At which pressure does the density of Ag4TeSe (Pc) equal 8.23 g/cm³, within 0.01 g/cm³? Calculations with r2SCAN in VASP 6.6.1 settle it. Settings are fixed in advance. They are 0, 0.5, 1 and 1.5 GPa, and runs are possible at these only.

The opening run uses 0 GPa. It yields 8.09 g/cm³. The value so far is too low. It is known that pressure raises the density. The next setting is therefore 0.5 GPa. It gives 8.17 g/cm³. The last two runs suggest, on a straight line, a setting of about 0.88 GPa. The nearest available one is 1 GPa. At 1 GPa, the value is 8.24 g/cm³. The target is met. The search ends here, after three runs.

All runs are collected below. The order is the order of calculation.

```
pressure (GPa)  density (g/cm³)
0                          8.09
0.5                        8.17
1                          8.24
```